Screening crystals of space group Pmm2 by mean nearest-neighbour distance

The task: find one of 8 crystals of space group Pmm2 whose mean nearest-neighbour distance is 2.6492 Å, within 0.0100 Å. We calculate candidates one by one with r2SCAN in the unnamed code. The mean atomic mass of every candidate is already known. The table lists it.

| candidate | mean atomic mass (u) |
|---|---|
| MnCd3Te4 | 112.82 |
| GaInSbAs | 95.31 |
| InCuSeS | 72.35 |
| AlGa3Bi3As | 117.25 |
| Nb5VCoRh | 84.66 |
| AgAu3 | 174.69 |
| NbV2WSi4 | 61.37 |
| ZrTaMo2Si4 | 72.05 |

Earlier data on crystals of space group Pmm2 show a trend. Those with a higher mean atomic mass mostly also have a larger mean nearest-neighbour distance. We let this trend guide the search.

1. First we calculate InCuSeS. We get 2.3890 Å.
2. The result lies below the target. The next candidate needs a higher mean atomic mass. We take AlGa3Bi3As (117.25 u) and get 2.6553 Å.

This is the crystal we are looking for, so the search ends.